This section describes a search for the biaxial strain in the (010) plane that brings the mean nearest-neighbour distance of MnGaFeAs (P2_1) to 2.3625 Å, with a tolerance of 0.0004 Å. All runs use PBEsol in VASP. Only the settings 0, +0.75, +1.5 and +2.25 % are available for runs.

The search is started at +0.75 %, where 2.3575 Å is found. The value obtained so far is too low. Since stretching a crystal usually moves its atoms apart, the next run is made with +2.25 %, which gives 2.3627 Å. With this result inside the tolerance, the search is complete after two runs. Interpolating between the calculated points, the setting for exactly 2.3625 Å is estimated to be about +2.192 %.